For ZrWGe4 (P2), the biaxial strain in the (001) plane is to be found at which the density equals 9.494 g/cm³ to within 0.010 g/cm³. The question is answered by calculations with PET-MAD-S 1.6, using UPET 0.3.1. No settings other than 0, +0.5, +1 and +1.5 % were considered in the calculations.

The value obtained in the first run, at 0 %, is 9.538 g/cm³. The next run used +1 %, which gave 9.398 g/cm³. This setting was chosen on the side indicated by physics, since stretching a crystal usually lowers its density and the preceding value was too high. By a linear estimate from the last two runs, the target lies at about +0.31 %. The run is made at the nearest available setting, +0.5 %, and gives 9.468 g/cm³. The closest result, 9.468 g/cm³, was obtained with +0.5 %, but it lies outside the tolerance, as does the result for the other neighbouring setting. Of the two settings, 0 % and +0.5 %, neither reaches 9.494 g/cm³, which lies between their results. Linear interpolation gives about +0.31 %.